The aim here is to find the pressure at which the band gap of Li2O (antifluorite) reaches 7.47 eV, to within 0.01 eV. This was done with calculations using G0W0@PBE in ABINIT 10.8.3. The geometries come from an earlier relaxation with PBEsol. The calculations were limited to the settings 0, 2, 4 and 8 GPa. Any answer therefore refers to one of these values rather than to a point in between.

The search began with a run at 0 GPa, giving 7.39 eV. The first run used the setting at one end of the available range, and the value it gave was too low. This meant that only the settings on one side of it were left to try, so the next run used 2 GPa, which gave 7.47 eV. This is within the tolerance, so the search ended here.